I wanted to find which of 10 crystals that contain lead has a minimum direct gap of 5.256 eV, within 0.100 eV, calculating the minimum direct gap for one candidate at a time with HSE06 in PySCF. All structures used here had first been relaxed with PBEsol. Below, each candidate is shown with its mean atomic mass, known in advance.

\begin{tabular}{lr}
\hline
candidate & mean atomic mass (u) \\
\hline
Pb2TeSe (P3m1) & 155.2 \\
Cd3PbSe4 (Amm2) & 107.5 \\
BaPbS2 (R-3m) & 102.2 \\
LiPbF3 (cubic perovskite) & 54.2 \\
Pb3Se2S (P-3m1) & 135.3 \\
PbTiO3 (Amm2) & 60.6 \\
SnPbTe2 (R-3m) & 145.3 \\
ZrGePb2N4 (Cm) & 79.3 \\
SiPbO4 (Cmmm) & 49.9 \\
TiPbTeO2 (P4mm) & 82.9 \\
\hline
\end{tabular}

Earlier results for crystals that contain lead show that those with a higher mean atomic mass mostly have a smaller minimum direct gap. I use this to guide the choice. I started with Pb3Se2S and obtained 0.717 eV. The result is below the target. Next came LiPbF3, with a lower mean atomic mass of 54.2 u, which gave 5.187 eV. This is the crystal the search was meant to find, and no further candidates need checking.